Tuning the density of Li2AuSn (F-43m) by biaxial strain in the (111) plane

I wanted to find the biaxial strain in the (111) plane at which Li2AuSn (F-43m) had a density of 7.769 g/cm³, to within 0.030 g/cm³, and ran r2SCAN calculations in GPAW to find it. Runs were possible at -2.4, -1.2, 0, +1.2 and +2.4 % and at no other settings.

My first run was at 0 %. It gave 7.991 g/cm³. With the result too high, I used the fact that stretching a crystal usually lowers its density to pick the side of the next step. +1.2 % gave 7.838 g/cm³.

Right direction, not far enough. The next run, further along at +2.4 %, gave 7.682 g/cm³. Neither +1.2 % nor +2.4 % gave a result within the tolerance, although these two neighbouring settings straddled 7.769 g/cm³. Interpolating linearly between them gave about +1.7 %. Of the two, +1.2 % came closest with 7.838 g/cm³.